Sought: a crystal among 13 single layers whose ionisation energy is 5.12 eV, within 0.10 eV. The ionisation energy is obtained with PBEsol+D3(BJ) in GPAW, for one candidate at a time. All calculations were performed on structures previously relaxed with PBE+D3(BJ).

Listed below, for each candidate, is the band gap as obtained in earlier calculations.

| candidate | band gap (eV) |
|---|---|
| CaBiS2F | 0.7 |
| GaCuBr4 | 0.3 |
| ZnCd2Cl6 | 3.9 |
| GeSnSe4 | 0.2 |
| Bi2BrClO2 | 2.4 |
| SbPO4 | 4.3 |
| BiSb3Te6 | 0.8 |
| PbI2 | 2.5 |
| SbAsI6 | 2.0 |
| GeSn2Se6 | 0.3 |
| GaIn3Se3S | 1.6 |
| BiClO | 2.7 |
| CaCdCl4 | 4.0 |

For single layers, earlier results indicate that the band gap and the ionisation energy mostly rise together. Candidates were therefore chosen on this basis.

First, SbPO4 is calculated, giving an ionisation energy of 6.42 eV. A crystal with a smaller band gap is required, as the last value is too high. PbI2, whose band gap is 2.5 eV, yields 6.35 eV. The last value lies above the target. Moving to a smaller band gap, CaBiS2F (0.7 eV) is calculated, and 4.97 eV is obtained. A straight line through the last two results puts the target at a band gap of about 0.9 eV. Of the remaining candidates, BiSb3Te6 comes closest with 0.8 eV, and it gives 5.07 eV. The target 5.12 eV is thereby met, so this crystal was taken as the one looked for.